For ScCuS2 (P3m1), we look for the strain along [0001] under uniaxial stress giving an effective hole mass of 0.61 mₑ, accepting results within 0.01 mₑ. The calculations use GLLB-SC in GPAW. These calculations start from structures that had already been relaxed with PBEsol. Only the settings -0.8, 0, +0.8 and +1.6 % are available for runs in this workflow.

A first calculation at 0 % returns 0.56 mₑ. Since the value is too low and one run gives no sense of direction, +0.8 % is tried next. The result is 0.54 mₑ.

This moved away from the target. Going in the opposite direction, -0.8 % gives 0.61 mₑ. This meets the target of 0.61 mₑ within the tolerance, which concludes the search.